The question is at which pressure the product of resistivity and mean free path of CoSi2 (fluorite) reaches 8.854 ×10⁻¹⁶ Ω m², within 0.020 ×10⁻¹⁶ Ω m². Calculations with r2SCAN in the unnamed code answer it. Only the settings 0, 5, 10, 15 and 20 GPa are available for runs.

A first calculation at 15 GPa yields 8.956 ×10⁻¹⁶ Ω m². The target is lower. With one run only, the way to go is unclear. The next run is at 20 GPa. It gives 8.848 ×10⁻¹⁶ Ω m². This value counts as a match for the target of 8.854 ×10⁻¹⁶ Ω m². The search ends here.